A sequence of runs with MACE-MPA-0 in MACE is carried out to identify the biaxial strain in the (001) plane at which the in-plane stress of HfSnS4 (Cmmm) equals -0.68 GPa within 0.10 GPa. The settings considered here are restricted to -1.5, -0.75, +0.75 and +1.5 %.

Starting at +1.5 %, the calculation gives 1.42 GPa.

It is known that more stretching needs more tensile stress. With the current value too high, the calculation was therefore repeated at -0.75 %, which yielded -0.74 GPa.

This lies within the tolerance, and the search was concluded after two runs.

An exact value of -0.68 GPa would correspond, by interpolation between the runs, to roughly -0.688 %.